**Tuning the ionisation energy of WSe2 (P6_3/mmc) by varying the number of layers**

A value of the number of layers is looked for at which the ionisation energy of WSe2 (P6_3/mmc) lies within 0.01 eV of 5.06 eV. The calculations are done in VASP with PBE+D3(BJ). For this question, the settings at which runs can be carried out are 1, 2, 3 and 4 layers, and no others.

The search is started at 4 layers, where 4.81 eV is obtained. A value that is too low was found at the first setting, which lies at the edge of the available range. All remaining candidates are on one side of it. 2 layers is therefore chosen, and the result is 4.93 eV. The direction of the last step was correct, but a larger change is needed. The calculation is therefore repeated at 1 layer, and 5.06 eV is found. The required accuracy has been reached, and the search is finished with three runs.

In the following table, the runs are shown in the sequence in which they were made.

| layers | ionisation energy (eV) |
|---|---|
| 4 | 4.81 |
| 2 | 4.93 |
| 1 | 5.06 |